**Screening crystals of three elements for a chosen band gap**

The task is to find, among 16 crystals of three elements, a crystal with a band gap of 5.281 eV, give or take 0.200 eV. We compute the candidates one by one with PBE0+D3(BJ) in the unnamed plane-wave code. All crystal structures had been relaxed with PBE before these calculations.

The table lists the known mean atomic mass of every candidate.

```
candidate,mean atomic mass (u)
YAlO3 (cubic perovskite),32.8
ZnSnO3 (C2/m),46.4
MgZn3O4 (P3m1),35.6
ZnHgO2 (P3m1),74.5
LaAlO3 (cubic perovskite),42.8
Al7As6P (R3m),47.8
SiGeO4 (P2_1/c),27.5
SrZrO3 (cubic perovskite),45.4
TaNb2N3 (Cm),68.1
TaVO5 (Pmn2_1),44.6
Ga3InSb4 (R3m),101.4
BaSnO3 (cubic perovskite),60.8
In3Sb2As (P3m1),110.5
LiInSe2 (I-42d),69.9
KInSe2 (I-42d),78.0
GaCuSe2 (I-42d),72.8
```

For crystals of three elements, those with a higher mean atomic mass mostly have a smaller band gap. We use this to choose the next candidate.

First candidate: MgZn3O4, with 3.535 eV.

Below target. SiGeO4 has a lower mean atomic mass, 27.5 u, and gives 5.372 eV.

This crystal is the one we were looking for.